The target is a band gap of 0.38 eV for Ge6Te5S (P1), with a tolerance of 0.01 eV. The setting varied is biaxial strain in the (001) plane. Each run is a PBEsol calculation in VASP. The settings that can be computed are 0, +0.5, +1 and +1.5 %.

The search starts at 0 %. The result there is 0.43 eV. The search began at the end of the range. That first value was too high. So the remaining settings all lie on one side. Next comes +1 %, which gives 0.32 eV.

A linear estimate from the last two runs puts the target near +0.45 %. The run is made at +0.5 %, the closest available setting. The result is 0.38 eV. This is within the tolerance of the target. The search ends.